At what strain along [0001] under uniaxial stress does LiGaO2 (R-3m) have a minimum optical phonon frequency of 189.91 cm⁻¹, within 1.00 cm⁻¹? Calculations with PET-OMat-S in UPET 0.3.1 answer this. Calculations are available only at the following settings: -1.5, -1, -0.5 and 0 %.

Starting at 0 % yields 177.10 cm⁻¹.

Too low a value at the very first setting, which lies at one end of the range, leaves settings on one side only. Of these, -0.5 % is tried next and gives 183.48 cm⁻¹.

Drawing a straight line through the two latest results puts the target near -1.00 %. At -1 %, the nearest setting, the result is 189.86 cm⁻¹.

With that, the result lies within the tolerance, and the search stops after three runs.

For reference, the runs appear here in the order in which they were made.

| strain (%) | min. optical phonon at Γ (cm⁻¹) |
|---|---|
| 0 | 177.10 |
| -0.5 | 183.48 |
| -1 | 189.86 |